## Finding the pressure that gives Sc3V3Bi2 (Amm2) the wanted lattice parameter c

This search looks for the pressure that gives Sc3V3Bi2 (Amm2) a lattice parameter c of 10.568 Å, within 0.003 Å. All runs use PET-OMat-S in UPET. Only a fixed set of settings is available for runs, namely 0, 0.5, 1 and 2 GPa.

The first run, at 0 GPa, gives 10.589 Å. The value so far is too high. Since pressure usually shortens the lattice parameters, the next setting to try is 1 GPa, and it gives 10.559 Å. A straight line through the last two runs reaches the target at about 0.70 GPa. The nearest available setting is 0.5 GPa, which gives 10.574 Å. Between the neighbouring settings 0.5 GPa and 1 GPa, the result passes 10.568 Å, but neither run is close enough to count. The best we have is 0.5 GPa, with 10.574 Å. If the result changed linearly between the two, the target would be reached at about 0.70 GPa.